## Finding the biaxial strain in the (001) plane that gives CaCu2O4 (I4_1/a) the minimum direct gap I want

The question is at which biaxial strain in the (001) plane the minimum direct gap of CaCu2O4 (I4_1/a) reaches 0.726 eV, within 0.008 eV, and PBEsol calculations in VASP 6.6.1 are used to find it. Runs are only possible at -4.5, -3, -1.5 and 0 %, so the answer has to come from one of those settings.

The search begins at 0 %, which gives 0.701 eV. The first run used the setting at the very end of the range, and its result was too low, so the search continued with the settings on the only side left, beginning with -1.5 %. It gave 0.743 eV. Since -1.5 % and 0 % are neighbours and their results fall on either side of 0.726 eV, there is no setting left between them to try. Neither is within the tolerance, so the best we can report is -1.5 % with 0.743 eV, along with a linear estimate of about -0.9 % for where the target would be reached.